At which pressure does the volume per atom of HfW2CN2 (P3m1) reach 10.538 Å³, within 0.020 Å³? This is answered here by calculations with PET-OMat-S in UPET 0.3.1. For reference, the available settings are 0, 3, 6, 9 and 12 GPa, and no others.

The first run, at 9 GPa, gives 10.623 Å³. The current value is too high. From physics, pressure lowers the volume per atom, so the search steps to 12 GPa. This gives 10.534 Å³.

This lies within the tolerance, so the search ends after two runs. The exact target of 10.538 Å³ would lie at about 11.87 GPa, by interpolation between the runs.